**Biaxial strain in the (001) plane as a control on the mean nearest-neighbour distance of In2Pt (antifluorite)**

Calculations with PET-OMat-S in UPET are used to determine the biaxial strain in the (001) plane at which In2Pt (antifluorite) has a mean nearest-neighbour distance of 2.7941 Å, to within 0.0010 Å. Calculations are available only at the following settings: -2, -1, 0, +1 and +2 %.

We begin at 0 %, where the calculation yields 2.8003 Å. The current value is too high, and the physics offers a clear guide here: stretching a crystal usually moves its atoms apart. Following this, the search turns to -2 %, where the value is 2.7885 Å. The last two runs, joined by a straight line, point to roughly -1.1 %. At -1 %, the closest setting available, the value is 2.7942 Å. That result is close enough to the target, so no further runs are needed. In total the search took three runs.